## Finding the biaxial strain in the (0001) plane at which Ga3InTe2Se2 (P3m1) attains a chosen maximum zone-centre phonon frequency without LO shift

This section concerns the biaxial strain in the (0001) plane needed for the maximum zone-centre phonon frequency without LO shift of Ga3InTe2Se2 (P3m1) to reach 292.36 cm⁻¹, within a tolerance of 0.50 cm⁻¹. I ran PBE+D3(BJ) calculations in VASP at successive settings. Calculations can be carried out only at the following settings: -2.4, -1.6, -0.8 and 0 %.

I started the search at 0 %, which gave 281.79 cm⁻¹. My first run, at an end of the range of settings, fell short of the target. With every remaining setting on one side of it, I continued with -1.6 % and obtained 288.99 cm⁻¹. A straight line through the last two runs reaches the target at about -2.35 %. The nearest available setting is -2.4 %, which gave 292.17 cm⁻¹. With this value inside the tolerance, I stopped the search after three runs in total.